The task: among 13 crystals that contain zirconium, find one with a formation energy of −1.7383 eV/atom, give or take 0.0900 eV/atom. Each candidate is calculated separately with PBE, using Quantum ESPRESSO. We already know the mean atomic mass of every candidate, as listed below.

| candidate | mean atomic mass (u) |
|---|---|
| Ca2ZrFeO6 (Fm-3m) | 32 |
| Zr3HfSe8 (P-42m) | 90 |
| ZrTaGe2 (Pmmm) | 104 |
| ScZrTaV (Pmm2) | 92 |
| ZrHfO4 (P4/mmm) | 56 |
| Zr6AlSiC4 (P-6m2) | 54 |
| ZrGeO4 (Cmmm) | 38 |
| ZrRuN2 (R-3m) | 55 |
| ZrHf3C2N2 (P4mm) | 85 |
| ZrTi4N5 (Immm) | 35 |
| ZrHf3N2 (Immm) | 109 |
| ZrNbN2 (P-3m1) | 53 |
| CsRbZrCl6 (F-43m) | 58 |

Earlier results for crystals that contain zirconium show that those with a higher mean atomic mass mostly have a higher formation energy. We use this to guide the choice.

As a first try we take ZrRuN2. The calculated formation energy is −0.7208 eV/atom.

That's above the target. Next is ZrTi4N5, whose mean atomic mass is lower at 35 u, and it gives −1.7134 eV/atom.

So this crystal is the one we were looking for.